Which of 8 crystals of space group I2_12_12_1 that contain phosphorus has a band gap of 1.21 eV, within 0.04 eV? The band gap is calculated with r2SCAN in the unnamed plane-wave code, one candidate at a time.

Earlier calculations give the mean nearest-neighbour distance of each candidate, as listed below.

| candidate | mean nearest-neighbour distance (Å) |
|---|---|
| MgSiAsP | 2.3593 |
| InAgPBr | 2.5214 |
| MgSnAsP | 2.5573 |
| MgGeAsP | 2.4176 |
| MgPbAsP | 2.5876 |
| Al3AgAsPTe2 | 2.5152 |
| ZnGeAsP | 2.3751 |
| CdGeAsP | 2.4282 |

The choice rests on earlier results for crystals of space group I2_12_12_1 that contain phosphorus, in which a larger mean nearest-neighbour distance mostly comes with a smaller band gap.

Calculated first, MgSiAsP gives a band gap of 1.56 eV. The result is too high. Next is CdGeAsP, whose mean nearest-neighbour distance is larger at 2.4282 Å, and it gives 0.67 eV. Linear estimate from the last two results: a mean nearest-neighbour distance of about 2.3864 Å. The closest remaining candidate is ZnGeAsP, at 2.3751 Å, giving 1.19 eV. This crystal meets the target within the tolerance, which ends the search.